# Band gap across crystals of three elements

Using r2SCANh in VASP, candidates from 11 crystals of three elements are calculated one after the other until one has a band gap within 0.090 eV of 0.785 eV. For the structures, a prior HSE06 relaxation was used.

For guidance, the table gives the known mean atomic mass of every candidate.

| candidate | mean atomic mass (u) |
|---|---|
| MgBe2As2 (P-3m1) | 38 |
| MgAs3P (Pc) | 56 |
| VAgO3 (R-3) | 41 |
| SrCaO2 (R-3m) | 40 |
| Cd4SeS3 (Cm) | 78 |
| Al2Ga3As5 (Imm2) | 64 |
| CdTiO3 (I4/mcm) | 42 |
| ScAuTe2 (R-3m) | 124 |
| Ru4Si3Ge (R3) | 70 |
| TiZnO3 (I4/mcm) | 32 |
| Ga3In2As5 (Imm2) | 81 |

For crystals of three elements, past results show a higher mean atomic mass usually together with a smaller band gap. Candidates are picked accordingly.

For CdTiO3, the first candidate, the calculated band gap is 3.111 eV. Above target, so the next pick is Ga3In2As5, whose mean atomic mass, 81 u, is higher. Result: 0.839 eV. That matches the target within tolerance, and the search ends with this crystal.